## Which of the crystals that contain germanium has the mean nearest-neighbour distance I want?

The task: find among 11 crystals that contain germanium one whose mean nearest-neighbour distance is 2.491 Å, within 0.030 Å. I worked through the candidates one at a time with PBEsol in VASP 6.6.1.

The mean atomic mass is already known for all candidates, as listed here:

<table>
<tr><th>candidate</th><th>mean atomic mass (u)</th></tr>
<tr><td>Cd2GeSnAsP3 (Cm)</td><td>73.00</td></tr>
<tr><td>Ge5SnC6 (P31m)</td><td>46.16</td></tr>
<tr><td>Ta4GeSnC4 (Imm2)</td><td>96.32</td></tr>
<tr><td>ZrSi4Ge2C3 (R3m)</td><td>38.49</td></tr>
<tr><td>Hf3TaSiGe (Aem2)</td><td>136.19</td></tr>
<tr><td>Si4Ge5Sn (R3m)</td><td>59.42</td></tr>
<tr><td>PdWGe (P-62m)</td><td>120.96</td></tr>
<tr><td>Mg3ZnSi2Ge2O12 (P1)</td><td>26.59</td></tr>
<tr><td>Ti2W2SiGe (P4mm)</td><td>94.02</td></tr>
<tr><td>Ge3N4 (P6_3/m)</td><td>39.13</td></tr>
<tr><td>Hf4SiGe3S4 (I-42m)</td><td>90.68</td></tr>
</table>

Among crystals that contain germanium, earlier results suggest that a higher mean atomic mass mostly goes with a larger mean nearest-neighbour distance. That gave me a way to choose. I started with Si4Ge5Sn, which gives 2.414 Å. That is too low, so next comes a crystal with a higher mean atomic mass: Cd2GeSnAsP3, with 73.00 u. It gives 2.434 Å. A straight line through the last two results puts the target at a mean atomic mass of about 111.70 u. Of the remaining candidates, PdWGe comes nearest (120.96 u), and it gives 2.473 Å. This is the crystal I was looking for, and the search ends after three runs.